Finding a given electron affinity among sheets that contain sulfur

The target is an electron affinity of 6.2 eV, within 0.1 eV, among 14 sheets that contain sulfur. Each candidate's electron affinity is calculated in turn with PBE+D3(BJ) in VASP.

Earlier calculations already give the band gap of every candidate. They are listed below.

| candidate | form | band gap (eV) |
|---|---|---|
| NbS2Cl2 | single layer | 1.6 |
| W5Se4S6 | single layer | 1.8 |
| ZrHf2SeS5 | single layer | 0.9 |
| MgAl2S4 | 2 layers | 2.1 |
| TiS2 | 3 layers | 0.0 |
| Mo3Se2S4 | single layer | 1.7 |
| MoS2 | turned 180°, S over a hollow | 1.3 |
| ZnCdP2S6 | 2 layers | 2.1 |
| ScAsS3 | single layer | 1.4 |
| In2S3 | turned 180°, S over In | 0.9 |
| HfTiS4 | 3 layers | 0.3 |
| WS2 | turned 180°, S over S | 1.7 |
| SnS | single layer | 1.1 |
| PtSn2Se4S2 | single layer | 1.0 |

In earlier results for sheets that contain sulfur, the electron affinity was mostly smaller where the band gap was larger. I took this as the guide for the search.

The first candidate is In2S3, with an electron affinity of 5.9 eV. The value is too low, so a smaller band gap is needed. HfTiS4, at 0.3 eV, gives 5.7 eV. Against the rule of thumb, HfTiS4 moved the value away from the target. The band gap evidently does not decide alone. I continued from there. Since the value is too low, the next choice is TiS2, whose band gap is smaller at 0.0 eV. The result is 6.1 eV. This crystal is the one being sought, so the search ends after three runs.